This example searches 14 crystals of space group Pm for a formation energy of −1.617 eV/atom, within 0.070 eV/atom. Using VASP 6.6.1 with PBE, we calculate the candidates one by one.

We begin with what is already known. Earlier calculations provide the mean nearest-neighbour distance for every candidate, and these values are collected here.

```
candidate    mean nearest-neighbour distance (Å)
Pt2Ir2SiGe3                                2.470
Y4AlGa3N8                                  2.029
Li8H6BrClO6                                1.467
HfSi4GeN8                                  1.773
Co5Cu2Ag                                   2.485
Zr2Hf2H7O                                  2.074
Zr2NbNiSi4                                 2.491
PdIr3Ge4                                   2.495
Ti2VNiSi4                                  2.405
CoPd3Si3Ge                                 2.400
Ta3NbAs4O20                                1.759
Ni8Si3Ge5                                  2.329
K4Si7Sn5P12                                2.488
BaSr3Zr4O12                                2.208
```

Since earlier results for crystals of space group Pm show that a larger mean nearest-neighbour distance mostly goes with a higher formation energy, we can use the mean nearest-neighbour distance to guide the choice. For the first candidate, Zr2NbNiSi4, the formation energy is −0.592 eV/atom. Too high. Y4AlGa3N8, with a smaller mean nearest-neighbour distance of 2.029 Å, comes next. It yields −0.961 eV/atom. This is too high, so a crystal with a smaller mean nearest-neighbour distance comes next: HfSi4GeN8, with 1.773 Å. It gives −0.889 eV/atom. With HfSi4GeN8, the value moved away from the target rather than towards it. The mean nearest-neighbour distance alone does not decide the outcome, so the search goes on. Being above the target, this points to a crystal with a smaller mean nearest-neighbour distance, and Li8H6BrClO6, at 1.467 Å, yields −1.622 eV/atom. This matches the target within the tolerance, so this crystal is the one we were looking for.